**Finding the biaxial strain in the (001) plane that gives CrB (Cmcm) a chosen in-plane stress**

The target is an in-plane stress of −8.28 GPa for CrB (Cmcm), within 0.80 GPa, and the variable to adjust is the biaxial strain in the (001) plane. Each run was a calculation with SevenNet-l3i5 in SevenNet 0.13.0. In practice, runs were possible at the following settings and no others: -1.6, -0.8, +0.8 and +1.6 %.

The first run, at +1.6 %, gives 7.27 GPa. It is known that more stretching needs more tensile stress. As the result up to this point was too high, this pointed towards −0.8 %, which gave −3.83 GPa. A linear estimate from the last two runs puts the target at roughly −1.76 %, so the next run was at −1.6 %, the closest setting available. It gives −7.83 GPa. This is within the tolerance, so the search ended here.